Question: at which pressure does the basal-plane Drude plasma energy of TiCu (P4/nmm) reach 4.657 eV, within 0.009 eV? Answered with r2SCAN calculations in the unnamed plane-wave code. Calculations can be done at 0, 1.5, 3, 4.5 and 6 GPa only.

At 0 GPa the calculation gives 4.616 eV. First run at an extreme setting: the value is too low. All remaining settings lie on one side of it. Next is 1.5 GPa, with a result of 4.663 eV. That lies close enough to the target of 4.657 eV, and the search stops here after two runs.